## Strain normal to the plane of Si11Ge5 (Pm) as a function of biaxial strain in the (001) plane

At what biaxial strain in the (001) plane does the strain normal to the plane of Si11Ge5 (Pm) come to -0.35 %, within 0.04 %? Calculations with r2SCAN in VASP 6.6.1 answer this. The runs are restricted to -1, -0.5, +0.5 and +1 %.

The first run, at -0.5 %, gives 0.17 %. With the current value too high, the search moves to +1 %, because a crystal that is stretched in a plane usually gets thinner across it. This setting gives -0.37 %. The result matches the target of -0.35 % within the tolerance, so the search ends after two runs.